**Looking for a crystal with a chosen volume per atom among crystals that contain gallium**

I tried to identify which of 9 crystals that contain gallium has a volume per atom matching 23.089 Å³ within 0.400 Å³. For this I ran r2SCAN calculations in VASP 6.6.1, one candidate at a time.

Before calculating anything, I listed the known mean atomic mass of every candidate.

| candidate | structure | mean atomic mass (u) |
|---|---|---|
| GaNiIrBi | Pmn2_1 | 132.4 |
| Al2GaSbP2 | P3m1 | 51.2 |
| Al4GaAs3N2 | I-4m2 | 43.0 |
| Ga2In2SbP3 | Amm2 | 73.0 |
| ScGaIn2N4 | Pm | 50.0 |
| Al4GaB3P8 | Cm | 28.6 |
| CaGaGeH | P3m1 | 45.9 |
| Sc3GaN4 | Pm-3m | 32.6 |
| Mg2GaCuTe4 | I-42m | 86.5 |

Among crystals that contain gallium, a higher mean atomic mass mostly goes with a larger volume per atom, according to earlier results. This helped me decide which candidate to try.

I started with Al4GaB3P8, which gave 17.009 Å³. Since the result was below the target, I moved to a higher mean atomic mass and tried Al2GaSbP2 (51.2 u), which gave 23.212 Å³. I took this crystal as the answer, having made two runs.